We searched for the biaxial strain in the (001) plane that brought the mean nearest-neighbour distance of TiNbO4 (Cmmm) to 2.0185 Å, to within 0.0010 Å, using SevenNet-0 calculations in SevenNet 0.13.0. Only a fixed set of settings was available for the simulations: 0, +1, +2 and +3 %.

At 0 %, the starting point, the result was 2.0010 Å. The value so far was too low. Since stretching a crystal usually moves its atoms apart, the next run used +1 %, which gave 2.0097 Å.

A straight line through the last two runs reached the target at about +2.0 %. The nearest available setting was +2 %, which gave 2.0185 Å. This matched 2.0185 Å closely enough, and the search was complete.